The target is a mean nearest-neighbour distance of 2.5736 Å for TiAl6Mo (P4/mmm), within 0.0060 Å, and the variable to adjust is the biaxial strain in the (001) plane. Each run was a calculation with LDA in VASP. In practice, runs were possible at the following settings and no others: -3.6, -2.4, -1.2 and 0 %.

A first run was made at 0 %, and the result is 2.6571 Å. It is known that stretching a crystal usually moves its atoms apart. As the result up to this point was too high, this pointed towards -1.2 %, which gave 2.6253 Å.

The last two runs, joined by a straight line, point to about -3.2 %. At -3.6 %, the closest setting to that, the value is 2.5616 Å. The target lies between the results at -3.6 % and -1.2 %, so the next run was at -2.4 %, between the two. It gives 2.5934 Å. No setting gave a result within the tolerance. The target of 2.5736 Å lies between the results for -3.6 % and -2.4 %, which are neighbouring settings, but neither is close enough. The nearer of the two is -3.6 %, with 2.5616 Å, and a straight line between the two results reaches the target at about -3.1 %.

The runs are set out below in the order they were done.

```
strain (%)  mean nearest-neighbour distance (Å)
0                                        2.6571
-1.2                                     2.6253
-3.6                                     2.5616
-2.4                                     2.5934
```